Identifying, among crystals of space group R3m, a crystal with a given cohesive energy

The question is which of 9 crystals of space group R3m has a cohesive energy of 4.3 eV/atom, within 0.1 eV/atom. The cohesive energy is calculated with AFQMC in the unnamed code, one candidate at a time. The atomic positions and cell shapes had been optimized beforehand with HSE06+D3. Each candidate's mean atomic mass, which is known in advance, appears in the following table.

| candidate | mean atomic mass (u) |
|---|---|
| AuCN | 74.33 |
| CuCN | 29.85 |
| AgCN | 44.63 |
| CSO | 20.02 |
| SeCO | 35.66 |
| InBiSe3 | 112.14 |
| InBiS3 | 84.00 |
| InBiTe3 | 141.32 |
| TeCO | 51.87 |

Among crystals of space group R3m, a higher mean atomic mass has in earlier results mostly gone with a lower cohesive energy, which served as a guide in choosing the next candidate. The first candidate is AgCN, whose cohesive energy comes out as 4.6 eV/atom. As the value is above the target, TeCO is chosen next for its higher mean atomic mass of 51.87 u, and it gives 4.3 eV/atom. Its result meets the target of 4.3 eV/atom within the tolerance, which identifies it as the crystal sought.